### The biaxial strain in the (001) plane that gives In2Pt8Te (P4/mmm) a chosen density

The search varies the biaxial strain in the (001) plane until the density of In2Pt8Te (P4/mmm) matches 16.94 g/cm³ within 0.04 g/cm³, using MACE-MPA-0 in MACE. Only the settings -4.5, -3, -1.5 and 0 % are available for this search.

A first run at 0 % returns 16.54 g/cm³. The value so far is too low. Since stretching a crystal usually lowers its density, the search moves to -3 %, which gives 16.86 g/cm³. The direction is right, the step too small. The next run, at -4.5 %, gives 17.04 g/cm³. No available setting meets the target of 16.94 g/cm³. It lies between the results for the neighbouring settings -4.5 % and -3 %, neither of which comes close enough. The nearer one, -3 %, gives 16.86 g/cm³, and linear interpolation places the target near -3.7 %.